We sought, among 10 crystals that contain carbon, a crystal with a density of 10.4 g/cm³ to within 0.2 g/cm³. Candidates were calculated one after another with PET-OMAD-S using UPET 0.3.1.

The known values of the mean atomic mass for the candidates are given in the following table.

| candidate | structure | mean atomic mass (u) |
|---|---|---|
| Zr2Hf2CN3 | C2/m | 74.2 |
| CuC6 | P6/mmm | 19.4 |
| Sn3C | Pm | 92.0 |
| HfTiC2 | P4/mmm | 62.6 |
| ZrTaCN | R3m | 74.5 |
| ZrHf2C2N | P-3m1 | 81.0 |
| ZrHf3CN3 | Amm2 | 85.1 |
| Ge5SnC6 | Cm | 46.2 |
| Si3Ge2SnC2 | Pm | 46.5 |
| Lu3InC | Pm-3m | 130.3 |

Earlier results establish a tendency within crystals that contain carbon: those with a higher mean atomic mass mostly have a higher density. The candidates were chosen with this in mind.

We began with ZrHf2C2N, for which the density is 11.1 g/cm³. To lower the result, we selected a crystal with a lower mean atomic mass: ZrTaCN, at 74.5 u. Its calculation yields 10.8 g/cm³. Since the result is too high, HfTiC2, whose mean atomic mass is lower at 62.6 u, was calculated next, giving 9.3 g/cm³. A straight line through the two most recent results meets the target at a mean atomic mass near 71.3 u. The nearest remaining candidate, Zr2Hf2CN3 with 74.2 u, gives 10.4 g/cm³. With the tolerance met, this crystal is identified as the one sought.